The aim here is to find which of 14 crystals that contain aluminium has a band gap of 1.213 eV within 0.070 eV, calculating the band gap with PBEsol+D3 in SIESTA 5.4.2 for one candidate at a time. Previous calculations supply the mean nearest-neighbour distance for all candidates, listed in the table that follows.

```
candidate     structure  mean nearest-neighbour distance (Å)
Al2BiAs            P3m1                                2.540
AlAgSeS      I2_12_12_1                                2.352
KAlO2             Fd-3m                                2.130
AlGaAg2O4         P-3m1                                1.989
Al3BP4            P-43m                                2.164
AlP         zinc blende                                2.369
AlB3P4            P-43m                                2.055
Rb2AlAuF6         Fm-3m                                2.129
AlGa3As2P2         Amm2                                2.392
Ga3AlAs4             Cm                                2.454
Al2InP3            P3m1                                2.390
AlGa2As3           P3m1                                2.452
AlAgS2            I-42d                                2.316
AlGa3Sb2P2         Amm2                                2.461
```

Among crystals that contain aluminium, a larger mean nearest-neighbour distance has mostly gone along with a smaller band gap in earlier results, which served as a guide in this search. Starting with Al2BiAs, the calculation yields 0.000 eV. Since the result lies below the target, the next candidate has a smaller mean nearest-neighbour distance. It is AlAgS2, at 2.316 Å, and it gives 2.068 eV. The two most recent results, joined by a straight line, point to a mean nearest-neighbour distance near 2.409 Å, and AlGa3As2P2, with 2.392 Å the closest of those left, gives 1.191 eV. This is the crystal that was sought, and the search ends here.